# Target in-plane stress for CsCaF3 (cubic perovskite): a scan over biaxial strain in the (001) plane

At which biaxial strain in the (001) plane does CsCaF3 (cubic perovskite) have an in-plane stress of 1.145 GPa, to within 0.200 GPa? We address this with PBEsol calculations in VASP. The set of possible settings was limited to -2, -1, +1 and +2 %.

Run one is at +2 %, with a result of 2.177 GPa.

The value obtained so far is too high. Since more stretching needs more tensile stress, the search moves to +1 %. This run gives 1.152 GPa.

The tolerance is met, and the search stops after two runs.